**Search over biaxial strain in the (001) plane for a target density in SrCa3Zn2N4 (Amm2)**

This search looks for the biaxial strain in the (001) plane at which SrCa3Zn2N4 (Amm2) has a density of 3.996 g/cm³, within 0.009 g/cm³. Each run uses PBEsol in VASP 6.6.1. Runs are available only at -0.75, 0, +0.75 and +1.5 %.

Starting at +0.75 %, the calculation gives 3.922 g/cm³. The last result was too low. The next setting was chosen on the side indicated by a known effect. That effect is that stretching a crystal usually lowers its density. With 0 %, the value is 3.969 g/cm³. The last two runs, joined by a straight line, point to about -0.43 %. The next run is at -0.75 %, the nearest setting. It gives 4.016 g/cm³. No available setting reaches 3.996 g/cm³ within the tolerance. The bracketing neighbours are -0.75 % and 0 %. The closest result is 4.016 g/cm³, from -0.75 %. A straight line through both results crosses the target at roughly -0.43 %.